**Screening crystals of space group P4/mbm for a target mean nearest-neighbour distance**

Among 10 crystals of space group P4/mbm, the task is to find a crystal whose mean nearest-neighbour distance is 2.057 Å to within 0.040 Å. The mean nearest-neighbour distance is calculated with PBE, in GPAW, candidate by candidate.

The candidates are listed below with their mean atomic mass, which is already known.

| candidate | mean atomic mass (u) |
|---|---|
| Rb2HCl | 51.85 |
| Sr2TiSnO6 | 43.78 |
| Cs2HI | 98.43 |
| LiTaO3 | 47.18 |
| Rb2BrF | 67.46 |
| Ta3Ga2 | 136.46 |
| Ga5Mo2 | 77.22 |
| LiNbO3 | 29.57 |
| YB4 | 26.43 |
| SrHfO3 | 62.82 |

Earlier results for crystals of space group P4/mbm show that those with a higher mean atomic mass mostly have a larger mean nearest-neighbour distance, which guides the choice. First comes Ga5Mo2. Its mean nearest-neighbour distance is 2.701 Å. That is too high. The next candidate has a lower mean atomic mass: LiNbO3 (29.57 u), which gives 2.059 Å. The search ends with this crystal, which meets the target after two runs.